Starting from 13 crystals that contain lanthanum, candidates were calculated one by one with PET-MAD-S 1.6 in UPET to find one with a Young's modulus of 42.66 GPa, within 3.00 GPa.

Before the search, the volume per atom of each candidate was already known from earlier calculations:

| candidate | structure | volume per atom (Å³) |
|---|---|---|
| SrLaBi | I4/mmm | 36.3 |
| La3Pt3As4 | I-43d | 22.2 |
| La2Br3Cl3 | P-6 | 29.0 |
| LaZn3Si2 | P6/mmm | 18.1 |
| LaLuF6 | P2/m | 15.7 |
| La2Mg3Cd5 | Amm2 | 25.3 |
| La3AgIr8 | R3m | 18.7 |
| SrLa | R-3m | 42.5 |
| BaLaCd4 | F-43m | 27.4 |
| LaAlHg2 | Heusler | 24.0 |
| La2MgZn | P4/mmm | 28.9 |
| LaMg2Te3F | P-6m2 | 25.5 |
| LaPb2PS6 | C2/m | 24.1 |

Among crystals that contain lanthanum, a larger volume per atom mostly went with a lower Young's modulus in earlier results, and the search made use of this.

The search began with LaMg2Te3F, whose Young's modulus came out as 76.98 GPa. The value exceeded the target, so the search moved to a larger volume per atom, taking La2Br3Cl3 (29.0 Å³). It gave 44.61 GPa. The value was within the tolerance, so this crystal was taken as the result of the search.